Tuning the ionisation energy of Ge (diamond) through the thickness of a hydrogen-capped film with (001) faces

At which thickness of a hydrogen-capped film with (001) faces does the ionisation energy of Ge (diamond) come to 5.019 eV, within 0.030 eV? Calculations with HSE06 in VASP answer this. These calculations start from structures that had already been relaxed with PBE. No values are stored for settings other than 5.8, 8.6, 11.5 and 14.4 Å.

A first calculation at 14.4 Å yields 4.921 eV. Starting from an end of the range produced a value that was too low, so all remaining candidates lie on one side. Next in line is 8.6 Å, with a result of 5.229 eV.

With the target somewhere between 8.6 Å and 14.4 Å, the next choice is 11.5 Å, which gives 5.035 eV. With the target of 5.019 eV met within the tolerance, the search ends.